### Selecting a crystal from crystals of three elements by its minimum direct gap

Using PBE0@PBE in GPAW 26.7.0, I calculate the minimum direct gap of 9 crystals of three elements one at a time until one reaches 2.88 eV within 0.20 eV. The crystal structures used here had been relaxed beforehand with PBE.

Below, each candidate is listed with its mean atomic mass, which I already have.

| candidate | mean atomic mass (u) |
|---|---|
| YGaO3 (P6_3/mmc) | 41 |
| La4Zr3O12 (R-3) | 54 |
| AlGa3O6 (Cm) | 33 |
| Zn2TeS (P-4m2) | 73 |
| Cd2HgS3 (P6_3mc) | 87 |
| Mg3PbF8 (Pm-3m) | 36 |
| LiNbO3 (P4/mbm) | 30 |
| Na2In2S3 (C2/m) | 53 |
| In2HgSe4 (I-4) | 107 |

Earlier results for crystals of three elements show that those with a higher mean atomic mass mostly have a smaller value of minimum direct gap. I use this to choose the next candidate.

1. The first candidate is AlGa3O6, with a minimum direct gap of 5.01 eV.
2. Too high, so I move to a higher mean atomic mass and pick Na2In2S3 (53 u). The result is 2.78 eV.

This crystal meets the target, and I end the search.